The question addressed is which pressure brings the density of Re (hcp) to 22.95 g/cm³, within 0.20 g/cm³. Answers are obtained from PBE calculations carried out in the unnamed code. Within this study, a crystal can be evaluated at -2, -1, 0, 3, 7, 15, 30, 50, 75 and 100 GPa only.

The first run, at 30 GPa, gives 22.19 g/cm³.

The result up to this point is too low. Given that pressure raises the density, the setting 100 GPa is examined next. It gives 24.86 g/cm³.

A linear estimate from the two latest runs gives approximately 49.9 GPa. The nearest available setting is 50 GPa, where the result is 23.05 g/cm³.

This value satisfies the tolerance, and the search therefore ends.